Target: a band gap of 1.21 eV within 0.05 eV, among 12 crystals that contain platinum. Each candidate is calculated in turn with rVV10 in Quantum ESPRESSO. The table lists the mean nearest-neighbour distance of each candidate, as obtained in earlier calculations.

```
candidate,structure,mean nearest-neighbour distance (Å)
TiPtSi,half-Heusler,2.569
AlPt,CsCl type,2.698
PtS2,CdI2 type,2.432
PtO2,CdI2 type,2.070
Al3Pt2,P-3m1,2.543
HfPtSi,half-Heusler,2.664
PtMo3Te8,Pmm2,2.779
HfPtS4,P2/m,2.482
Na2PtH6,Fm-3m,1.863
VPt,Pmma,2.697
Pt2TeSeS2,P3m1,2.571
ZrPtSi,half-Heusler,2.672
```

Earlier results for crystals that contain platinum show that a larger mean nearest-neighbour distance mostly goes with a smaller band gap. This guides the choice among the candidates. The first candidate is Al3Pt2, with a band gap of 0.00 eV. The result is too low, so PtO2 follows, with a smaller mean nearest-neighbour distance of 2.070 Å. It yields 1.19 eV. The result is within the tolerance, and this crystal is the one sought.